Calculations with MS2 in GPAW 26.7.0 are used to search 12 crystals of two elements. The target is a maximum atomic spin moment of 4.0 μB, with a tolerance of 0.1 μB. One candidate is calculated at a time. Each candidate's mean nearest-neighbour distance is available from earlier calculations. These values appear in the table that follows.

```
candidate	structure	mean nearest-neighbour distance (Å)
Fe3Ge	Cu3Au type	2.5545
GaNi3	Cu3Au type	2.4979
MnNi3	Cu3Au type	2.4970
MnGa4	Im-3m	2.4002
Mn3Ge	Cu3Au type	2.5777
MnPt3	Cu3Au type	2.7425
MnPd	CsCl type	2.6792
TiSi2	fluorite	2.5714
MnAu	CsCl type	2.7612
FeNi	P4/mmm	2.4963
FePt	P4/mmm	2.6710
CoPt	P4/mmm	2.6541
```

We draw on earlier results for crystals of two elements. In these, a larger mean nearest-neighbour distance usually comes with a larger maximum atomic spin moment. The search is guided accordingly.

We begin with GaNi3. The result is 0.4 μB.

The value is too low. A larger mean nearest-neighbour distance is called for, so MnAu comes next (2.7612 Å). The result is 4.0 μB.

With this result the target is met. The search ends here.